Which of 13 crystals of space group Amm2 has a mean nearest-neighbour distance of 1.88 Å, within 0.03 Å? Calculations with PBE in the unnamed plane-wave code, one candidate at a time, can find out.

Each candidate comes with a known mean atomic mass, shown in the following table.

| candidate | mean atomic mass (u) |
|---|---|
| In3BP3N | 57.77 |
| CeGd3O4 | 84.48 |
| TiAl2CoCu2 | 47.98 |
| Ba2TiSnO6 | 53.72 |
| Ge4SnPb3 | 128.85 |
| TaNb2BiO10 | 52.55 |
| Zr2HfSiO8 | 43.08 |
| Be3HgO4 | 36.45 |
| ZrTiCr2Fe2 | 59.13 |
| MgZnSi4O10 | 22.63 |
| PtRu3Si2Ge2 | 87.47 |
| PtIr3Si2Ge2 | 121.65 |
| Li4AgAuF10 | 32.66 |

A useful pattern holds for crystals of space group Amm2 in earlier results: a higher mean atomic mass mostly comes with a larger mean nearest-neighbour distance.

Starting with TiAl2CoCu2, the calculation gives 2.49 Å.

Since the value is above the target, MgZnSi4O10 follows, its mean atomic mass of 22.63 u being lower. It returns 1.75 Å.

Going by a straight line through the last two results, the target should sit at a mean atomic mass of about 27.08 u. Next comes Li4AgAuF10 (32.66 u), giving 1.89 Å.

This crystal fits, and the search ends here.